**Dependence of the band gap of InAu7O4 (C2/m) on biaxial strain in the (100) plane**

This section determines, by r2SCAN calculations in the unnamed code, the biaxial strain in the (100) plane for which the band gap of InAu7O4 (C2/m) is 0.589 eV, within 0.020 eV. The crystal structures were relaxed beforehand with PBE, a different method from the one used for these values. No settings other than -2, -1, 0, +1 and +2 % are accessible to calculation.

The initial run is made at 0 % and gives 0.681 eV. The result exceeds the target, but one run does not indicate the direction of change. A second run at +1 % gives 0.758 eV. The straight line through the two most recent points crosses the target at about -1.2 %. A run at -1 %, the nearest available setting, gives 0.591 eV. This result lies within the tolerance, and the search ended.